## Search for a target density among crystals with the cubic perovskite structure that contain bromine

Aim: find which of 9 crystals with the cubic perovskite structure that contain bromine reaches a density of 3.8 g/cm³, give or take 0.1 g/cm³. Method PBEsol, program SIESTA, one crystal at a time.

The mean atomic mass is already known for every candidate:

```
candidate  mean atomic mass (u)
CsPbBr3                   116.0
RbPbBr3                   106.5
CaTlBr3                    96.8
NaCaBr3                    60.6
CsCaBr3                    82.5
LiPbBr3                    90.8
KPbBr3                     97.2
CaLiBr3                    57.3
CsCdBr3                    97.0
```

For crystals with the cubic perovskite structure that contain bromine, earlier results suggest that the density is mostly higher where the mean atomic mass is higher. I pick candidates on that basis. I start with CsPbBr3: 4.9 g/cm³. That is above the target. I move to a lower mean atomic mass and take LiPbBr3 (90.8 u), which gives 3.8 g/cm³. That is the one. I stop here.